**A crystal with the wanted band gap among crystals that contain aluminium**

Among 14 crystals that contain aluminium, I looked for one with a band gap of 3.456 eV, within 0.100 eV, calculating one at a time with r2SCAN in the unnamed code.

Each candidate's mean atomic mass was known in advance:

```
candidate,mean atomic mass (u)
AlInO3 (R3),38
Al4Ni3Ru (Im-3m),48
Ga3AlAs4 (Amm2),67
AlNiCu2 (F-43m),53
GaAlN2 (Cmmm),31
Al2Mo (P6/mmm),50
Al5InP6 (P31m),36
AlGa2InAs4 (R3m),73
Al2GaIn2Sb5 (R3m),96
Al3GaInP5 (R3m),42
Al2Ga3InSb6 (P31m),92
Al2O3 (Pna2_1),20
La3AlO (Pm-3m),92
AlIn2B3N6 (P31m),31
```

Earlier results for crystals that contain aluminium show that those with a higher mean atomic mass mostly have a smaller band gap, so I used that to guide the choice.

First up was Al2Ga3InSb6, with a result of 0.285 eV.

To bring the value up, I chose Al4Ni3Ru, with a lower mean atomic mass of 48 u, and it gave 0.000 eV.

The result for Al4Ni3Ru moved away from the target, against the rule of thumb, so the mean atomic mass is clearly not all that counts. With the result too low, Al2O3 came next because of its lower mean atomic mass (20 u). It gave 5.993 eV.

Since the result was too high, I moved to a crystal with a higher mean atomic mass, Al3GaInP5 (42 u), and got 1.459 eV.

That is too low, so the next candidate needed a lower mean atomic mass: GaAlN2, with 31 u. It gave 3.393 eV.

That puts it within the tolerance, so I stopped the search with this crystal.